For MgAl2Ga2CdO8 (Imm2), find the strain along [100] under uniaxial stress that gives a uniaxial stress of 1.69 GPa, within 0.30 GPa. Method CHGNet 0.3.0, program the chgnet package. Only -2, -1, +1 and +2 % are available as settings.

At −1 % the result is −1.40 GPa. The result so far is too low, and more stretching needs more tensile stress. +1 % is therefore next and gives 1.54 GPa. The target of 1.69 GPa is met within tolerance, so the search stops here.